Calculations with PET-OMat-S in UPET serve to find the pressure that brings the density of HgPbTe2 (R-3m) to 8.76 g/cm³, to within 0.04 g/cm³. Calculations are available only at 0, 1, 2 and 4 GPa, so the answer must be chosen from these settings.

The search begins at 2 GPa with a value of 8.94 g/cm³. The value so far is too high. Since pressure raises the density, the next run uses 0 GPa, which gives 8.55 g/cm³. A straight line through the two latest results gives about 1.1 GPa for the target. The nearest available setting, 1 GPa, yields 8.76 g/cm³. With this result inside the tolerance, the search stops.

All runs discussed so far are collected in the following table in chronological order.

```
pressure (GPa)  density (g/cm³)
2                          8.94
0                          8.55
1                          8.76
```